# Which strain along [11-20] under uniaxial stress sets the uniaxial stress of MgIBr (P3m1) to a given value

Question: at what strain along [11-20] under uniaxial stress does the uniaxial stress of MgIBr (P3m1) reach -0.888 GPa, within 0.080 GPa? I answered this with PBE+D3(BJ) calculations in VASP 6.6.1. Only -1.6, -0.8, +0.8 and +1.6 % can be run, and nothing in between.

I began at -0.8 % and got -0.405 GPa.

The last value is too high, and more stretching needs more tensile stress. The next setting is therefore -1.6 %, with a result of -0.837 GPa.

That is close enough to -0.888 GPa to be within the tolerance, so no further runs are needed.